The strain along [111] under uniaxial stress at which CaO (rock salt) attains a given lattice thermal conductivity at 300 K

Which strain along [111] under uniaxial stress brings the lattice thermal conductivity at 300 K of CaO (rock salt) to 26.92 W/(m K), within 0.20 W/(m K), was established by successive PBEsol calculations with VASP. Only the settings -1.6, -0.8, 0, +0.8 and +1.6 % can be examined, as the runs are restricted to these values.

At 0 %, the initial run yields 26.20 W/(m K).

Since the value falls short of the target and one run gives no indication of direction, the next calculation is placed at +1.6 %, yielding 22.87 W/(m K).

Reversing direction, the calculation at −1.6 % gives 27.71 W/(m K).

According to a linear estimate from the last two runs, the target lies near −1.08 %. At −0.8 %, the nearest setting available, the calculation yields 26.95 W/(m K).

This is close enough to the target of 26.92 W/(m K), and the search ended after four runs.